**Selecting from films with (11-20) faces by ionisation energy**

The aim is to find which of 10 films with (11-20) faces has an ionisation energy of 6.65 eV, within 0.04 eV. The ionisation energy is calculated for one candidate at a time with r2SCAN in VASP 6.6.1.

The following values of the band gap come from earlier calculations on the candidates.

\begin{tabular}{lrrr}
\hline
candidate & crystal structure & film & band gap (eV) \\
\hline
AlGa2As3(11-20) & P3m1 & 4.0 Å & 2.0 \\
KBrO3(11-20) & R3m & 17.8 Å & 4.4 \\
AlInP2(11-20) & R3m & 9.9 Å & 1.4 \\
AlIn2SbAs2(11-20) & P3m1 & 8.6 Å & 1.2 \\
NaTaN2(11-20) & R-3m & 4.7 Å & 0.7 \\
MgZn2Se3(11-20) & P3m1 & 4.1 Å & 3.0 \\
Ga3AlAs4(11-20) & P3m1 & 8.0 Å & 1.8 \\
AlGa2AsP2(11-20) & P3m1 & 7.9 Å & 1.5 \\
AlGaAsP(11-20) & P3m1 & 7.9 Å & 2.0 \\
Mg3HgSe2S2(11-20) & P3m1 & 6.2 Å & 2.5 \\
\hline
\end{tabular}

For films with (11-20) faces, earlier results link a larger band gap with a higher ionisation energy in most cases. Candidates are picked on that basis. The search starts with AlInP2(11-20), which gives 5.65 eV. Below target. Next is Mg3HgSe2S2(11-20), chosen for its larger band gap (2.5 eV), with the result 6.12 eV. Since the value is below the target, a crystal with a larger band gap is chosen next. This is MgZn2Se3(11-20) (3.0 eV), which gives 6.18 eV. The result is too low, so the next candidate has a larger band gap: KBrO3(11-20), at 4.4 eV. It gives 6.65 eV. The result matches the target of 6.65 eV within the tolerance, so this crystal is the one sought.